# Searching films that contain tungsten for a wanted surface energy

Which of these 9 films that contain tungsten has a surface energy of 2.36 J/m², within 0.10 J/m²? We calculate the surface energy for one candidate at a time, using LDA in SIESTA.

Before we start, it helps to look at the mean nearest-neighbour distance of each candidate. These values come from earlier calculations:

```
candidate     crystal structure    film  mean nearest-neighbour distance (Å)
Nb2WMo2(110)               C2/m   8.5 Å                                2.606
TiWO4(100)              P-42_1m   9.6 Å                                1.880
SrW2O6(010)                C2/m   8.8 Å                                1.914
W2Mo(001)                  Fmmm   6.7 Å                                2.652
HfWO4(100)               P4/nmm   3.5 Å                                1.966
IrWO4(010)                 Cmmm   6.7 Å                                1.951
TaW2(001)                  Fmmm  13.5 Å                                2.693
WN(10-10)              wurtzite   7.6 Å                                1.965
WMo2(001)                  Fmmm   6.7 Å                                2.648
```

Here is a helpful pattern from earlier results: among films that contain tungsten, the mean nearest-neighbour distance and the surface energy mostly rise together. So we let the mean nearest-neighbour distance guide our choice.

For SrW2O6(010), the first one we try, the surface energy is 1.36 J/m².

That is too low, so next we try a crystal with a larger mean nearest-neighbour distance: HfWO4(100), whose mean nearest-neighbour distance is 1.966 Å. It gives 1.37 J/m².

Too low. So we look for a larger mean nearest-neighbour distance and choose Nb2WMo2(110), at 2.606 Å. Its result is 3.39 J/m².

This search ends without finding the crystal we wanted. According to the results so far and the rule we used to choose candidates, its mean nearest-neighbour distance should lie between 1.966 Å and 2.606 Å. None of the untried candidates has a mean nearest-neighbour distance in that range. Over all three runs, the closest result was the one for HfWO4(100), at 1.37 J/m².